# Finding the biaxial strain in the (001) plane that gives MgSc4ZnSe8 (F-43m) its desired mean nearest-neighbour distance

Calculations with PBEsol, performed in VASP, are used to locate the biaxial strain in the (001) plane at which MgSc4ZnSe8 (F-43m) has a mean nearest-neighbour distance of 2.5473 Å, within 0.0010 Å. Within this study, a crystal can be computed at -3, -2, -1 and 0 % only.

A first calculation at -2 % yields 2.5334 Å. It is well established that stretching a crystal usually moves its atoms apart. As the current result was too low, the setting -1 % was the sensible next choice, and it returned 2.5401 Å. A straight line through the last two runs reaches the target at about +0.1 %. The nearest available setting is 0 %, which gives 2.5476 Å. The result falls within the tolerance, which concludes the search.